One at a time, 11 crystals of space group R3 are calculated with HSE06@PBE in GPAW until one has a minimum direct gap of 3.27 eV, within 0.20 eV. The structures had been relaxed beforehand with PBE. The candidates, with their known mean atomic mass:

| candidate | mean atomic mass (u) |
|---|---|
| Li2NbSbS6 | 42.1 |
| Ge3Sn3N8 | 49.0 |
| Li2ZrWO6 | 38.5 |
| Ba3Mg2HgB3O9F3 | 42.6 |
| Ta2PbO6 | 73.9 |
| AlIn5N6 | 57.1 |
| NaLiTa2Se6 | 86.6 |
| Ba3Mg2ZnB3O9F3 | 36.2 |
| Ba3CaMg2B3O9F3 | 35.0 |
| NaLiTa2S6 | 58.4 |
| Ba3Mg2CdB3O9F3 | 38.4 |

In earlier results for crystals of space group R3, the minimum direct gap was mostly smaller where the mean atomic mass was higher. This rule, limited to crystals of space group R3, informs the selection.

Starting with Ba3Mg2CdB3O9F3, the result is 5.29 eV. That is too high, so next comes a crystal with a higher mean atomic mass: AlIn5N6, at 57.1 u. It gives 1.04 eV. Joining the last two points with a straight line gives a mean atomic mass near 47.3 u. Ge3Sn3N8, with 49.0 u, is nearest among the rest and gives 1.44 eV. Below the target, so the search moves to a lower mean atomic mass. Li2ZrWO6, with 38.5 u, gives 5.02 eV. Linear estimate from the last two results: a mean atomic mass of about 43.6 u. The closest remaining candidate is Ba3Mg2HgB3O9F3, at 42.6 u. It gives 4.46 eV. The search ended without a match. The results so far and the rule guiding the search put the mean atomic mass of the wanted crystal between 42.6 u and 49.0 u. No untried candidate falls in that range. The closest result was that of Ba3Mg2HgB3O9F3, at 4.46 eV.